Calculations with GFN1-xTB in tblite 0.8.0 were used to find the pressure at which the lattice parameter c of Ti8CN3 (C222) came to 5.8097 Å, to within 0.0050 Å. Runs were available for 0, 4, 8 and 12 GPa, and only for these.

A first run was made at 0 GPa. It gave 5.9065 Å. The result up to this point was too high, and pressure usually shortens the lattice parameters. The search accordingly moved to 8 GPa, where the value was 5.8390 Å. Taking a straight line through the previous two runs, the target lay at about 11.5 GPa. 12 GPa was the nearest setting available and gave 5.8098 Å. The search ended here, since the result was within the tolerance.